This section records a search among 11 crystals that contain aluminium for one with an elastic constant C12 of 56.75 GPa, with a tolerance of 4.00 GPa. Candidates are calculated one after another with MACE-MPA-0+D3(BJ) using MACE 0.3.16. Previous calculations give the volume per atom for each of the candidates. These values are set out in the table that follows.

```
candidate      structure  volume per atom (Å³)
LuAl2CNO            R-3m                  11.6
AlAgPt3O8            R3m                  11.8
ScAlB2N4           P-42m                   8.8
AlTlSb2            P-4m2                  32.6
AlInTe2            P-6m2                  32.8
Al6SbAs5            P3m1                  23.6
CaZrAl2O6         P4/mmm                   9.8
Al4GaInN6           P3m1                  11.4
AlIn7Te2Se3S3       P3m1                  29.3
Al3GaSe6              R3                  20.4
Al7Sb3As4            R3m                  25.1
```

Previous work on crystals that contain aluminium shows that a larger volume per atom usually goes with a lower elastic constant C12. Within crystals that contain aluminium, this serves as a guide when choosing which candidate to calculate.

Beginning with CaZrAl2O6, the result is 118.16 GPa.

This is too high, so the next candidate has a larger volume per atom: Al3GaSe6, with 20.4 Å³. It gives 62.34 GPa.

On a straight line through the two latest results, the target corresponds to a volume per atom of about 21.5 Å³. Among the remaining candidates Al6SbAs5 is nearest, with 23.6 Å³. Its value is 61.33 GPa.

Too high, so the search moves to a larger volume per atom. Al7Sb3As4, at 25.1 Å³, yields 51.02 GPa.

The search ends here without a result. By the rule applied and the data gathered, the volume per atom of the wanted crystal ought to lie between 23.6 Å³ and 25.1 Å³. No remaining candidate has a value in this window. The closest approach was 61.33 GPa, for Al6SbAs5.